Among 13 crystals that contain zinc, we look for an effective electron mass of 0.15 mₑ, within 0.01 mₑ. Calculations with PBE in VASP test the candidates one after another. We start from earlier calculations. They give the following band gap for the candidates.

```
candidate    structure  band gap (eV)
Mg2Zn5CdSe8        R3m           0.96
Zn2CdSeS2         P3m1           0.54
Na2ZnTe2        P2_1/c           1.69
Zn3CdTe4          P3m1           0.76
Zn2SiO4         I4/mmm           1.43
MgZnGeSnN4          P1           1.19
ZnAlInO4           R3m           1.75
Zn7HgSeS7           Pm           1.23
CaZnCd2O4           Cm           0.72
Zn2GeP2Cl2          C2           0.77
Zn2As2O7          C2/m           1.74
YbZnS2            R-3m           2.17
Zn3CdTeSe2S       Cmm2           0.79
```

We can use a trend here. Earlier results for crystals that contain zinc show that the effective electron mass is mostly larger where the band gap is larger. This points to the next candidate.

We start with ZnAlInO4. The result is 0.25 mₑ.

That is too high. So a crystal with a smaller band gap comes next: Zn7HgSeS7, whose band gap is 1.23 eV. It gives 0.15 mₑ.

The result matches 0.15 mₑ within the tolerance. The search among the crystals stops here.